For CdCuF4 (P4/mmm), the pressure is to be found at which the mean nearest-neighbour distance equals 2.18 Å within 0.01 Å. Runs are made with LDA in GPAW 26.7.0. The available settings are restricted to 0, 3, 6, 9 and 12 GPa.

The search is begun at 6 GPa, where 2.15 Å is found. A value that is too low has been obtained up to this point. Given that pressure usually brings the atoms closer together, the next run is made at 0 GPa. The result is 2.18 Å. Agreement with the target within the tolerance is reached, and the search is closed, two runs having been made.